**Finding the biaxial strain in the (10-10) plane that gives WMoN2 (P3m1) a chosen density**

The biaxial strain in the (10-10) plane is adjusted until the density of WMoN2 (P3m1) lies within 0.01 g/cm³ of 12.85 g/cm³. Each run uses PET-OMAD-S as implemented in UPET. Runs could be carried out at -1, -0.5, 0, +0.5 and +1 % and at no other setting.

The initial setting is 0 %. It gives 12.92 g/cm³.
The last result was too high. The correction follows from the fact that stretching a crystal usually lowers its density. The next run was made at +1 %. This gave 12.77 g/cm³.
A linear estimate puts the target at roughly +0.47 %. The nearest setting, +0.5 %, gives 12.85 g/cm³.
The target was 12.85 g/cm³, and this result lies within the tolerance. The search therefore ends.